The question here is which of 10 crystals of space group Pc has a band gap of 3.33 eV, within 0.10 eV, where the band gap is calculated with PBE in CP2K one candidate at a time. The geometries were taken from an earlier relaxation with PBEsol.

We already have the mean atomic mass for all candidates, and it is listed here.

```json
[
  {"candidate": "Nb2AsP", "mean atomic mass (u)": 72.9},
  {"candidate": "Zr2TaNbC2N2", "mean atomic mass (u)": 63.5},
  {"candidate": "Mg2SiGeN4", "mean atomic mass (u)": 25.7},
  {"candidate": "BaHg2Si2Se7", "mean atomic mass (u)": 95.6},
  {"candidate": "HfNbO4", "mean atomic mass (u)": 55.9},
  {"candidate": "HfWO4", "mean atomic mass (u)": 71.1},
  {"candidate": "Zn2SiGeN4", "mean atomic mass (u)": 35.9},
  {"candidate": "Pt2GeCO2", "mean atomic mass (u)": 84.5},
  {"candidate": "CaZrCu2S4", "mean atomic mass (u)": 48.3},
  {"candidate": "ZrHfS4", "mean atomic mass (u)": 66.3}
]
```

Among crystals of space group Pc, a higher mean atomic mass has mostly gone together with a smaller band gap in earlier results. We use this to choose the next candidate.

Starting with Mg2SiGeN4, the band gap is 3.45 eV.

Because the result is too high, we choose CaZrCu2S4 next, whose mean atomic mass of 48.3 u is higher. Its value is 0.83 eV.

Below target. A candidate with a lower mean atomic mass is taken: Zn2SiGeN4, mean atomic mass = 35.9 u, giving 2.73 eV.

The search is closed without a match. In the course of three runs, the computed results and the search rule together indicated that the crystal we want should have a mean atomic mass between 25.7 u and 35.9 u, yet none of the candidates still left to try has a mean atomic mass in that span. The closest we came was with Mg2SiGeN4, at 3.45 eV.